### Finding a chosen formation energy in one of the crystals that contain selenium

Goal: find among 11 crystals that contain selenium one with a formation energy of -0.2903 eV/atom within 0.0300 eV/atom. Candidates are calculated one after another using LDA in SIESTA 5.4.2.

For each candidate, the mean nearest-neighbour distance is already known from earlier calculations. The values are:

```
candidate,structure,mean nearest-neighbour distance (Å)
PbSeO3,P2_1/m,1.91
Al2Ga2In4Se5S3,Pm,2.45
MgPbSe2,R3m,2.65
Zr3HfSe8,C2/m,2.65
CaCuSe2,P4/mmm,2.56
BiSbTe2Se,Pm,2.97
GeSnBi2Se5,R3m,2.82
Zn5Te4Se,R3m,2.54
TaPtSeS3,Pm,2.41
FeBi2Se4,R-3m,2.75
RbHg2AsSe,I-4m2,2.72
```

The search relies on earlier results for crystals that contain selenium. In these, the formation energy is mostly higher where the mean nearest-neighbour distance is larger.

The search starts with TaPtSeS3, which gives -0.7885 eV/atom. The result is below the target. FeBi2Se4 has a larger mean nearest-neighbour distance (2.75 Å) and is tried next. It gives -0.2029 eV/atom. Linear estimate from the last two results: mean nearest-neighbour distance of about 2.70 Å. Nearest remaining candidate: RbHg2AsSe, 2.72 Å. Result: -0.2791 eV/atom. This is the crystal that was looked for. The search ends here.